Looking through single layers for a crystal of the right in-plane Young's modulus

The task is to pick, from 13 single layers, a crystal whose in-plane Young's modulus is 169.5 N/m, within 4.0 N/m. The in-plane Young's modulus is computed with PET-MAD-S 1.6 in UPET, one candidate after another. The mean nearest-neighbour distance values below come from earlier calculations, one for each candidate.

| candidate | mean nearest-neighbour distance (Å) |
|---|---|
| MgO | 1.9862 |
| NiO | 1.8805 |
| GeSnI2F2 | 2.6884 |
| In2Te3 | 2.9313 |
| SnSb2Te4 | 3.0650 |
| NaSbBr4 | 2.8319 |
| B4P3N | 1.6418 |
| HgSnS2 | 2.5476 |
| CaSnI2F2 | 2.7066 |
| Al2SeS | 2.3854 |
| ZnSnS2 | 2.4202 |
| ZrS2 | 2.5718 |
| NaGaSeS | 2.6113 |

To choose the next candidate, it helps that for single layers a larger mean nearest-neighbour distance has mostly gone with a lower in-plane Young's modulus in earlier results.

The first candidate is CaSnI2F2, with an in-plane Young's modulus of 53.9 N/m. That is too low, so the next candidate should have a smaller mean nearest-neighbour distance: B4P3N, with 1.6418 Å. It gives 171.0 N/m. This crystal matches the target within tolerance, which ends the search.